Goal: among 12 crystals of four elements, find one with a volume per atom of 13.236 Å³ (tolerance 0.600 Å³). Each candidate is calculated separately in the unnamed code at the r2SCAN+D3(BJ)-ATM level. Candidates with their known mean atomic mass:

| candidate | structure | mean atomic mass (u) |
|---|---|---|
| Ga4TeSe2S | Cm | 74.56 |
| Al2In2AsP3 | Fmm2 | 56.43 |
| Ga4SbAs2P | Amm2 | 72.68 |
| Zn2SiSnO6 | R3 | 37.35 |
| Ti4BrN4Cl3 | Fmm2 | 36.15 |
| SrCaTi2O6 | Amm2 | 31.94 |
| SrCaTi2O6 | R3 | 31.94 |
| HfTiV2O8 | Imm2 | 38.02 |
| Mg2Zn2CdSe5 | Imm2 | 68.66 |
| Si4GeSnO12 | C2 | 27.54 |
| SiGeSn2O8 | Imm2 | 38.84 |
| Ba3Ti2SnO9 | Cmmm | 51.36 |

Choice of candidate uses a trend from earlier results: among crystals of four elements, those with a higher mean atomic mass mostly have a larger volume per atom. Beginning with Al2In2AsP3 gives 23.317 Å³. To bring the value down, Si4GeSnO12 is chosen (mean atomic mass 27.54 u, lower). Result: 13.174 Å³. This is the crystal that was looked for, so the search stops here.